**A search over point defects in crystals that contain tin for a set change in volume per atom**

The task is to find, among 11 point defects in crystals that contain tin, a crystal whose change in volume per atom is −2.712 %. A deviation of 0.200 % is allowed. The calculations use r2SCAN+D3(BJ) in VASP, one crystal after another. Earlier calculations give the distance to the site's neighbours of each candidate. They are listed below.

```
candidate	crystal structure	defect	mean distance to neighbours (Å)
ZrSnS4	P3m1	Ga-doped, cell of 24 atoms	2.49
ZrSn2SeS5	P3m1	Bi-doped, cell of 36 atoms	3.02
GeSnS4	P3m1	6.25% Cl	2.66
ZnSn7O8	Pmm2	12.5% N	2.19
HfSnSeS3	P3m1	Br-doped, cell of 24 atoms	2.78
Pt2SnSe6	P-3m1	4.17% Sb	2.86
SnSe2	CdI2 type	11.1% V	2.57
TiSnSe4	P2/m	P-doped, cell of 24 atoms	2.51
ZrSnSe3S	P3m1	Al-doped, cell of 24 atoms	2.58
TiSnTe2S2	P3m1	Sb-doped, cell of 24 atoms	2.71
Sn2AsPCl2	Pm	25% S	2.56
```

For point defects in crystals that contain tin, earlier results link the two properties: a larger distance to the site's neighbours mostly comes with a larger change in volume per atom. This tells us which candidate to try.

1. We start with GeSnS4 with 6.25% Cl. The result is 1.129 %.
2. Too high. We move to a smaller distance to the site's neighbours and choose ZnSn7O8 with 12.5% N (2.19 Å). This gives −2.814 %.

This crystal meets the target of −2.712 %. We stop after two runs.